Goal: a volume per atom of 23.65 Å³ ± 0.07 Å³ for Mg (hcp), by varying the biaxial strain in the (10-10) plane. Calculations: MEAM, LAMMPS. Only the settings -1.5, 0, +1.5 and +3 % are available for runs.

First, at 0 %, the result is 23.17 Å³.

Value too low. Since stretching a crystal usually gives it more volume, next: +1.5 %, giving 23.61 Å³.

The target of 23.65 Å³ is met within the tolerance, and the search stops here.